# Finding the right biaxial strain in the (10-10) plane for a chosen mean nearest-neighbour distance in GaN (wurtzite)

At which biaxial strain in the (10-10) plane does the mean nearest-neighbour distance of GaN (wurtzite) reach 1.9260 Å, within 0.0010 Å? Calculations with Tersoff in LAMMPS can answer this. Runs were possible at a fixed set of settings only. These were -2, -1, 0, +1 and +2 %.

The search begins at +2 %, with a result of 1.9539 Å.

The current value is too high. Here the physics helps, since stretching a crystal usually moves its atoms apart. The next setting is therefore +1 %. It gives 1.9509 Å.

The value moved toward the target but stopped short. The next run, at -1 %, gives 1.9369 Å.

Fitting a straight line to the last two runs gives about -2.6 %. So the next run is at -2 %. It gives 1.9263 Å.

That is within the tolerance, and the search ends.